Target: a lattice parameter b of 7.559 Å ± 0.002 Å for W3Se4O5 (Amm2). Parameter varied: pressure. Method: rev-vdW-DF2, Quantum ESPRESSO 7.5. Only the settings 0, 0.5, 1, 1.5 and 2 GPa are available for the calculations.

The first run is made at 0 GPa and gives 7.579 Å. At this stage the result is too high, and pressure usually shortens the lattice parameters. Setting 0.5 GPa is therefore run next. It gives 7.569 Å. A straight line through the last two runs reaches the target at about 1.00 GPa. The nearest available setting is 1 GPa, which gives 7.559 Å. That lies within the tolerance, and no further runs are needed.

Each of the runs described is set out in the table that follows, in the order performed.

```
pressure (GPa)	b (Å)
0	7.579
0.5	7.569
1	7.559
```